Calculations with PBE in the unnamed plane-wave code are used to locate the strain along [0001] under uniaxial stress at which Ge3Sn3As8 (R3) has a volume per atom of 25.85 Å³, within 0.02 Å³. Calculations are available only at -3, -2, -1 and 0 %.

A first calculation at 0 % yields 26.10 Å³. So far the value is too high. It is known that stretching a crystal usually gives it more volume. The next run accordingly used -1 % and obtained 25.98 Å³. A straight line through the previous two results crosses the target at about -2.1 %. Taking the nearest available setting, -2 %, yields 25.86 Å³. This satisfies the tolerance around the target 25.85 Å³, and the search concludes after three runs.

For reference, the runs described above are listed below in the sequence in which they were made.

<table>
<tr><th>strain (%)</th><th>volume per atom (Å³)</th></tr>
<tr><td>0</td><td>26.10</td></tr>
<tr><td>-1</td><td>25.98</td></tr>
<tr><td>-2</td><td>25.86</td></tr>
</table>